Candidates from a set of 15 crystals of space group P3m1 that contain carbon are calculated one at a time with MACE-MPA-0 in MACE, until one shows an elastic constant C12 of 237.71 GPa within 7.00 GPa.

The table below lists the formation energy of each candidate from earlier calculations.

```
candidate   formation energy (eV/atom)
HfHgCO                           -0.64
Si11C                             0.15
Ge7C                              0.31
Ta4NbVC2N4                       -0.75
TaNb4CN4                         -0.88
Ta2VWC2                          -0.46
HfTi2CN2                         -1.51
Si5SnC6                          -0.03
TaNb3SiC3                        -0.58
TaVMoC3                          -0.31
HfTa3As2C2                       -0.39
V3Ge2Sn2C3                        0.51
Si4Ge2SnC3                        0.05
Si12SnC3                          0.27
ZrWC2                            -0.01
```

For crystals of space group P3m1 that contain carbon, earlier results link a higher formation energy to a lower elastic constant C12 in most cases, which directs the search.

Starting with TaNb3SiC3, we find an elastic constant C12 of 176.37 GPa.

To bring the value up, we select TaNb4CN4, whose formation energy of -0.88 eV/atom is lower, and obtain 261.43 GPa.

A linear estimate from the last two points suggests a formation energy near -0.80 eV/atom. The closest remaining candidate is Ta4NbVC2N4, at -0.75 eV/atom, giving 241.93 GPa.

The result identifies this crystal as the one sought.